**How to search crystals that contain selenium for a target band gap**

Which of these 13 crystals that contain selenium has a band gap of 0.393 eV, to within 0.060 eV? To find out, we calculate the band gap for one candidate at a time, using PBE in CP2K. The atomic positions and cell shapes come from an earlier relaxation with r2SCAN.

Before we start, it helps to look at the known mean atomic mass of each candidate, listed below.

\begin{tabular}{lrr}
\hline
candidate & structure & mean atomic mass (u) \\
\hline
GaInTeSe & Ima2 & 97.8 \\
Pd4Sb4TeSe3 & R3 & 106.4 \\
K3SbSe4 & R3c & 69.4 \\
Zn3Se2S & R3 & 64.4 \\
Ge4SnTe4Se & Cm & 99.9 \\
TaNb3Se8 & P2/m & 91.0 \\
ZrWSe4 & Pc & 98.5 \\
InTlSe2 & I4/mcm & 119.3 \\
Zn5CdSe4S2 & R3 & 68.3 \\
K2SeOF4 & Cmcm & 31.1 \\
ZrHfSi2Se8 & C222 & 79.8 \\
Zr3HfSe8 & P1 & 90.3 \\
BaMgSe2O7 & Ama2 & 39.2 \\
\hline
\end{tabular}

Earlier results for crystals that contain selenium show that those with a higher mean atomic mass mostly have a smaller band gap. We can use this to guide our choice among the candidates.

We begin the search with K3SbSe4. The result is 1.407 eV.

The result is above the target. Moving to a higher mean atomic mass leads to Zr3HfSe8, whose mean atomic mass is 90.3 u. The calculation gives 0.396 eV.

Because this result is within the tolerance, this crystal is the one we were looking for.